Screening of crystals of space group I4mm that contain chlorine for a prescribed band gap

From 9 crystals of space group I4mm that contain chlorine, a crystal with a band gap of 1.17 eV, within 0.10 eV, is to be found. Candidates are calculated singly with PBEsol in GPAW 26.7.0. For each candidate, the volume per atom from previous calculations is shown in the table below.

| candidate | volume per atom (Å³) |
|---|---|
| LuYCl5F | 31.386 |
| Cs2AlInBrCl5 | 30.525 |
| Cs2SnPbBrCl5 | 35.287 |
| Cs2SiCl5F | 28.239 |
| Cs2Au2I5Cl | 38.244 |
| Ba4I3ClF4 | 27.315 |
| SrPCl | 28.291 |
| Rb2KAsCl5F | 28.827 |
| Ba4ICl3F4 | 24.310 |

Earlier results for crystals of space group I4mm that contain chlorine show that those with a larger volume per atom mostly have a smaller band gap. This is used to guide the choice of candidates.

The first candidate is Cs2AlInBrCl5, with a band gap of 2.42 eV. Since the value is too high, Cs2SnPbBrCl5 is calculated next for its larger volume per atom of 35.287 Å³. The result is 1.19 eV. The crystal sought is thus identified after two runs.